Setting the mean nearest-neighbour distance of GaInSe2 (single layer) by variation of biaxial strain in its plane

Target: mean nearest-neighbour distance of GaInSe2 (single layer) equal to 2.5359 Å, within 0.0010 Å. The biaxial strain in its plane needed is found from PBEsol calculations in VASP. No settings other than 0, +1, +2 and +3 % can be run.

At 0 %, 2.5126 Å is obtained. Result so far: too low. It is known that stretching a crystal usually moves its atoms apart. Accordingly, +1 % was run next and gave 2.5206 Å. A straight line through the last two runs reaches the target at about +2.9 %. The nearest available setting, +3 %, gives 2.5352 Å. This is within the tolerance, and the search ends.

A record of all runs, in chronological order, is given below.

\begin{tabular}{lr}
\hline
strain (\%) & mean nearest-neighbour distance (Å) \\
\hline
0 & 2.5126 \\
1 & 2.5206 \\
3 & 2.5352 \\
\hline
\end{tabular}